At which strain along [1-100] under uniaxial stress does the uniaxial stress of TiB2 (P6/mmm) come to -15.80 GPa, within 2.00 GPa? We run PBEsol calculations in GPAW 26.7.0 to find out. At present the workflow accepts just the settings -2.4, -1.2, +1.2 and +2.4 %.

Our first run uses +2.4 % and returns 14.74 GPa.
The result so far is too high. Since more stretching needs more tensile stress, the search moves to -1.2 %, which gives -8.02 GPa.
By a linear estimate, the target lies at about -2.4 %. The run at -2.4 %, the nearest available setting, gives -16.47 GPa.
That meets the tolerance, and the search for -15.80 GPa ends here.